Which of the 11 crystals that contain nitrogen has a bulk modulus of 226.7 GPa, within 6.0 GPa, is found by calculating candidates in turn with PET-OMAD-S in UPET 0.3.1.

The following table lists the formation energy of each candidate, known from earlier calculations.

| candidate | structure | formation energy (eV/atom) |
|---|---|---|
| ZrHfCN | Pm | -1.51 |
| Y4HfN5 | I4/m | -1.92 |
| Hf3CN2 | P2_1/m | -1.70 |
| YSc2In2N5 | Immm | -1.10 |
| YAlN2 | Ima2 | -1.29 |
| GaCd3N | Pm-3m | 0.45 |
| Sc4AlInN6 | Cm | -1.53 |
| Ga2In2AsN3 | Fmm2 | -0.10 |
| Al2GaIn3N6 | P3m1 | -0.50 |
| Ti3AlN4 | Pm-3m | -1.73 |
| Ta6CN2 | P312 | -0.96 |

The choice is guided by earlier results for crystals that contain nitrogen: in these, a higher formation energy mostly comes with a lower bulk modulus.

We start with YSc2In2N5. The result is 179.5 GPa. The last result is too low, so the next candidate has a lower formation energy: Hf3CN2, with -1.70 eV/atom. It gives 251.6 GPa. A straight line through the last two results puts the target at a formation energy of about -1.49 eV/atom. Of the remaining candidates, ZrHfCN comes nearest (-1.51 eV/atom). It gives 230.6 GPa. This crystal meets the target 226.7 GPa within the tolerance, so it is the one sought. The search ends after three runs.